# Screening crystals of space group P3m1 by band gap

Goal: among 8 crystals of space group P3m1, find one whose band gap is 1.671 eV within 0.100 eV. Method: vdW-DF-C09 calculations in SIESTA, one candidate after another. The structures used here are not relaxed with the same method. They were relaxed earlier with PBE.

The mean atomic mass is known for all candidates and is given below.

```
candidate    mean atomic mass (u)
CoNi2Pt3Si3                 93.98
AlGaInAs3                   72.72
Si2PbC3                     49.90
AlGaBN3                     24.92
Si2SnC3                     35.15
Sc3Al2BN6                   23.64
Si2GeC3                     27.47
Ti2TaCo8W                   77.67
```

Earlier results for crystals of space group P3m1 show that those with a higher mean atomic mass mostly have a smaller band gap. This rule guides the choice of the next candidate. Candidate 1 is AlGaInAs3, with a calculated band gap of 0.000 eV. The result is below the target. The next choice is a crystal with a lower mean atomic mass: Si2SnC3, at 35.15 u. It gives 1.148 eV. The value is short of the target, so a crystal with a lower mean atomic mass comes next. For Sc3Al2BN6, with 23.64 u, the result is 2.654 eV. From the last two results, a straight line points to a mean atomic mass near 31.15 u. Si2GeC3 is nearest among those left, with 27.47 u, and gives 1.846 eV. The search stops after four runs without a result. According to the results so far and the guiding rule, the mean atomic mass of the wanted crystal should lie between 27.47 u and 35.15 u. No candidate left untried lies within this interval. The closest value came from Si2GeC3: 1.846 eV.